The aim is to identify, among 11 crystals of three elements, a crystal with a maximum atomic spin moment of 3.59 μB within 0.20 μB, calculating the maximum atomic spin moment of one candidate after another with PBE+U in VASP. The following table gives, for each candidate, the volume per atom obtained in earlier calculations.

| candidate | volume per atom (Å³) |
|---|---|
| V2Pt2O7 (Fd-3m) | 10.64 |
| Li4Mn2O5 (Fddd) | 10.05 |
| MnAu2O3 (Pmmn) | 13.73 |
| NaCr8O13 (R-3) | 11.17 |
| Mn6O5F7 (C2) | 11.99 |
| Eu12Rh5Sb (Immm) | 30.53 |
| TlFeF4 (C2/c) | 16.20 |
| V3Mn3O8 (R-3m) | 11.76 |
| Gd2In9Ni3 (Cmcm) | 21.21 |
| MnAg5O4 (Pmn2_1) | 15.38 |
| EuGa3Ni2 (Cmcm) | 17.15 |

Among crystals of three elements, a larger volume per atom has generally gone together with a larger maximum atomic spin moment in earlier results, which helps to decide which candidate to try.

1. The search opens with MnAg5O4, for which the result is 3.81 μB.
2. As the result is too high, the search moves to a smaller volume per atom and takes MnAu2O3 (13.73 Å³), which comes out at 4.62 μB.
3. The rule of thumb fails for MnAu2O3, whose result lies further from the target than before. Evidently the volume per atom is not the only factor, and the search proceeds. Since the result lies above the target, the next candidate should have a smaller volume per atom. The crystal Li4Mn2O5, with 10.05 Å³, gives 3.69 μB.

The result lies within the allowed deviation from the target, and this crystal ends the search.